This entry records the search for a crystal, among 11 films that contain aluminium, with an ionisation energy of 3.577 eV, within 0.100 eV. The ionisation energy is calculated with RPBE in SIESTA 5.4.2, one candidate at a time. The calculations start from structures that had already been relaxed at the PBEsol level.

Earlier calculations provide the band gap for every candidate, as given in the following table.

| candidate | crystal structure | film | band gap (eV) |
|---|---|---|---|
| LiAlO2(001) | P4_12_12 | 4.7 Å | 3.63 |
| Al4SiO8(001) | C2/m | 14.8 Å | 2.70 |
| AlIn2AsP2(11-20) | P3m1 | 4.1 Å | 1.98 |
| Al5AsP2N2(11-20) | R3m | 7.1 Å | 1.38 |
| Y2AlInN4(11-20) | P3m1 | 3.6 Å | 1.77 |
| Al2O3(10-11) | R-3c | 7.9 Å | 3.80 |
| Al3As2P(100) | I-4m2 | 7.9 Å | 1.18 |
| Li2AlAuAs2(11-20) | R3m | 8.5 Å | 0.65 |
| AlInO3(010) | Cc | 6.1 Å | 2.17 |
| Sc2AlN3(010) | C2/c | 13.9 Å | 0.48 |
| AlIn2Cu3O6(100) | C2/m | 15.2 Å | 0.48 |

For films that contain aluminium, previous results show a tendency for the ionisation energy to be higher where the band gap is larger. This is used to guide the search. Al4SiO8(001) is taken as the starting candidate, and its ionisation energy is found to be 6.430 eV. With the value too high, Sc2AlN3(010) is chosen next for its smaller band gap of 0.48 eV. The calculation returns 3.582 eV. Sc2AlN3(010) meets the target, with 3.582 eV, after two runs.